**Adjusting biaxial strain in the (0001) plane to reach a given mean nearest-neighbour distance in Na8InHg3Pb4 (P-6m2)**

Task: find the biaxial strain in the (0001) plane at which the mean nearest-neighbour distance of Na8InHg3Pb4 (P-6m2) reaches 3.1345 Å, within 0.0030 Å. Calculations with PET-MAD-S 1.6 in UPET 0.3.1 answer this. Only the following settings are available for runs: -1.5, 0, +1.5 and +3 %.

At 0 %, the result is 3.1550 Å. The value is too high. Since stretching a crystal usually moves its atoms apart, the next run uses -1.5 %, which gives 3.1332 Å. The target is met within the tolerance, which ends the search.